We look among 9 elemental crystals for one with an elastic constant C11 of 153 GPa, to within 20 GPa. Each candidate is calculated separately with r2SCAN+rVV10 in the unnamed plane-wave code. Previous calculations provide the volume per atom for every candidate:

| candidate | volume per atom (Å³) |
|---|---|
| Co (fcc) | 10.709 |
| Ti (bcc) | 17.717 |
| Mo (bcc) | 15.527 |
| Pd (fcc) | 14.722 |
| Si (I4/mmm) | 21.172 |
| Ir (fcc) | 14.093 |
| Fe (bcc) | 11.592 |
| W (bcc) | 15.787 |
| Au (fcc) | 17.215 |

For elemental crystals, previous results indicate that the elastic constant C11 mostly falls as the volume per atom rises: a larger volume per atom tends to mean a lower elastic constant C11. The choice of candidate follows this trend.

The calculation for Co, our first candidate, returns 304 GPa.

Since the value is too high, the next choice is Ir, whose volume per atom of 14.093 Å³ is larger. It yields 657 GPa.

Ir did not follow the rule of thumb and moved the result away from the target. We continue, keeping in mind that volume per atom is not the whole story. To bring the value down toward the target, we try a larger volume per atom. Ti, at 17.717 Å³, gives 140 GPa.

This crystal falls within the tolerance of the target, so the search ends with it.